## The band gap of crystals of four elements: looking for a match

Which of 13 crystals of four elements has a band gap of 1.92 eV, within 0.20 eV? The band gap is calculated with r2SCAN in the unnamed plane-wave code, one candidate at a time.

Earlier calculations provide the mean nearest-neighbour distance of each candidate, as listed below.

```
candidate	structure	mean nearest-neighbour distance (Å)
Al3B3PN5	Amm2	1.6163
Zn3CdHg2O6	Cm	2.0528
YScNb2O8	P2	1.9534
La2MgSiO6	R-3	1.9612
YV2AlO8	I-4	1.7936
InB3Sb2P2	R3m	2.1292
Ca2TaBiO6	Pmm2	2.0480
Hf2TaNbSi4	Pmmm	2.6288
ScZn4InO7	P6_3/mmc	1.9819
MgCdHg3S5	Imm2	2.5256
ZnAg2SnS4	Pmn2_1	2.3952
MgCdPb2As4	I-4	2.6513
BaSrNb2O6	P4/mmm	2.1998
```

Previous results for crystals of four elements reveal that the mean nearest-neighbour distance and the band gap tend to move in opposite directions, those with a larger mean nearest-neighbour distance mostly having a smaller band gap. This helps to narrow the search.

The search starts with InB3Sb2P2, which gives 0.22 eV.

Too low, then. Moving to a smaller mean nearest-neighbour distance leads to YV2AlO8 (1.7936 Å), for which the calculation returns 2.44 eV.

Linear estimation gives a mean nearest-neighbour distance of about 1.8722 Å for the target. Among the candidates left, YScNb2O8 lies nearest at 1.9534 Å, and its result is 4.05 eV.

Contrary to expectation, YScNb2O8 lies further from the target. The mean nearest-neighbour distance alone does not decide the outcome, and the search goes on. Since the value is too high, the next candidate should have a larger mean nearest-neighbour distance. Zn3CdHg2O6, with 2.0528 Å, gives 0.69 eV.

A linear estimate from the last two results gives a mean nearest-neighbour distance of about 2.0164 Å. Ca2TaBiO6 is nearest among those left. Its mean nearest-neighbour distance is 2.0480 Å, and it gives 1.84 eV.

With this value close to 1.92 eV, the search has found its crystal after five runs.